Searching among films that contain indium for a crystal with a chosen electron affinity

Among 8 films that contain indium, one with an electron affinity of 3.34 eV within 0.03 eV is sought. The calculations use RPBE in SIESTA, one candidate at a time. These results rest on structures relaxed earlier with PBE. Earlier calculations already provide band gap for all candidates, summarised in this table.

```
candidate,crystal structure,film,band gap (eV)
InN(10-10),wurtzite,6.2 Å,0.8
AlIn4As5(11-20),R3m,8.6 Å,1.2
In5As2P2N(11-20),R3m,4.2 Å,1.7
GaInN2(110),I-42d,5.1 Å,0.7
Ga2In3As2P3(100),Imm2,6.2 Å,0.4
In5AsP4(100),Imm2,8.5 Å,1.4
In2SbAs(11-20),R3m,9.1 Å,0.8
Ga2InAs3(100),I-4m2,6.2 Å,0.4
```

Guiding the choice is a rule from earlier results for films that contain indium: as band gap rises, electron affinity mostly falls.

Starting with Ga2In3As2P3(100), the calculation gives 4.43 eV. Too high. Next is In5AsP4(100), whose band gap of 1.4 eV is larger, with a result of 3.60 eV. From the last two results, a straight line points to a band gap of about 1.7 eV. Closest to that is In5As2P2N(11-20), with 1.7 eV, which gives 3.36 eV. This crystal is the one that was looked for, and the search ends here.